Among 10 crystals of space group R-3c that contain oxygen, the aim is to find one with a shear modulus of 98.49 GPa, within 2.00 GPa. The shear modulus is calculated with MACE-MPA-0 in MACE, one candidate at a time.

The table below lists the volume per atom for each candidate. These values come from earlier calculations.

| candidate | volume per atom (Å³) |
|---|---|
| ZnSiO3 | 11.219 |
| MgOsO3 | 10.602 |
| MgCO3 | 9.663 |
| In2O3 | 13.236 |
| Cs6I4O | 51.531 |
| Al2O3 | 8.737 |
| Ga2O3 | 9.960 |
| ScInO3 | 12.752 |
| ScBO3 | 10.315 |
| GaBO3 | 8.967 |

Earlier results for crystals of space group R-3c that contain oxygen show that the volume per atom and the shear modulus mostly move in opposite directions. This trend guides the choice of candidates.

For the first candidate, Ga2O3, the shear modulus is 83.78 GPa. The value falls short of the target, so the search moves to a smaller volume per atom. The next candidate, Al2O3, has 8.737 Å³. It yields 143.81 GPa. The value exceeds the target, so the search moves to a larger volume per atom. The next candidate, MgCO3, has 9.663 Å³. It yields 60.32 GPa. This result is too low. A crystal with a smaller volume per atom is taken next. This is GaBO3, with a volume per atom of 8.967 Å³, and it gives 98.67 GPa. This is the crystal that was looked for. No further candidate needs to be examined.